## Mean nearest-neighbour distance across crystals of space group P4/mmm that contain oxygen: locating a match

Goal: a mean nearest-neighbour distance of 2.0497 Å, with a tolerance of 0.0060 Å. Candidates: 10 crystals of space group P4/mmm that contain oxygen. Method: SevenNet-l3i5+D3(BJ) in SevenNet, one crystal per run.

Already at hand is the mean atomic mass of every candidate:

```json
[
  {"candidate": "BaCaTi2O6", "mean atomic mass (u)": 36.91},
  {"candidate": "KNaTa2O6", "mean atomic mass (u)": 52.00},
  {"candidate": "Sr2HfTiO6", "mean atomic mass (u)": 49.76},
  {"candidate": "TaAlPb2O6", "mean atomic mass (u)": 71.83},
  {"candidate": "Ba2ZrHfO6", "mean atomic mass (u)": 64.04},
  {"candidate": "Ca2TiMnO6", "mean atomic mass (u)": 27.90},
  {"candidate": "NaCa2Ta3O10", "mean atomic mass (u)": 50.37},
  {"candidate": "RbNaTa2O6", "mean atomic mass (u)": 56.64},
  {"candidate": "Ba2SrSn3O9", "mean atomic mass (u)": 57.49},
  {"candidate": "CsNaTa2O6", "mean atomic mass (u)": 61.38}
]
```

In earlier results on crystals of space group P4/mmm that contain oxygen, mean atomic masses and mean nearest-neighbour distances mostly rise together: a higher mean atomic mass, a larger mean nearest-neighbour distance. That guides the choice.

1. The first candidate is Ba2ZrHfO6. Its mean nearest-neighbour distance comes out as 2.2687 Å.
2. The last result is above the target, so the search moves to a lower mean atomic mass. Ca2TiMnO6, with 27.90 u, gives 2.0528 Å.

The search ends here, after two runs. This crystal is the one sought.